The aim is a crystal among 10 crystals that contain nitrogen whose mean nearest-neighbour distance is 2.3147 Å, within 0.0200 Å. The mean nearest-neighbour distance is obtained with AM05 in SIESTA 5.4.2 for one candidate after another. The table lists the known mean atomic mass of every candidate.

\begin{tabular}{lr}
\hline
candidate & mean atomic mass (u) \\
\hline
Sc2AlN3 (P-3m1) & 26.49 \\
Sc2AlGa3N6 (Cm) & 34.18 \\
Ga3As2N (P3m1) & 62.17 \\
Ba3N (P6\_3/mcm) & 106.50 \\
Ti2TaN3 (Immm) & 53.12 \\
ZrNbN2 (C2/m) & 53.04 \\
Ga2InN3 (I-4m2) & 49.38 \\
In4As2PN (Cm) & 81.76 \\
Ti2MoN3 (Immm) & 38.95 \\
LaYN2 (P4/mmm) & 63.96 \\
\hline
\end{tabular}

Among crystals that contain nitrogen, a higher mean atomic mass has mostly gone with a larger mean nearest-neighbour distance in earlier results. The search uses this to pick the next candidate.

Ba3N comes first and gives a mean nearest-neighbour distance of 2.6821 Å.

Too high, so the search moves to a lower mean atomic mass. LaYN2, with 63.96 u, gives 2.5451 Å.

The result exceeds the target. Sc2AlGa3N6, whose mean atomic mass is lower at 34.18 u, follows and gives 1.9600 Å.

The last two results, joined by a straight line, point to a mean atomic mass of about 52.23 u. ZrNbN2, at 53.04 u, is the closest left and gives 2.2157 Å.

A straight line through the last two points suggests a mean atomic mass of about 60.34 u, so Ga3As2N, with 62.17 u, is next. It gives 2.2184 Å.

The results so far and the rule guiding the search place the wanted crystal at a mean atomic mass between 62.17 u and 63.96 u. No untried candidate falls in this range. The closest result was that of Ga3As2N, at 2.2184 Å.